ScGe2SbTe5 (P3m1): in-plane stress against biaxial strain in the (0001) plane

Search for the biaxial strain in the (0001) plane that brings the in-plane stress of ScGe2SbTe5 (P3m1) to -0.376 GPa, within 0.080 GPa, using rev-vdW-DF2 calculations in VASP. We are restricted to -1, -0.5, +0.5 and +1 %. Any other setting cannot be run.

At -1 % the result is -0.844 GPa. The result is too low, and more stretching needs more tensile stress. Moved to -0.5 % accordingly, which gives -0.414 GPa. That meets the target of -0.376 GPa within tolerance. No further runs needed.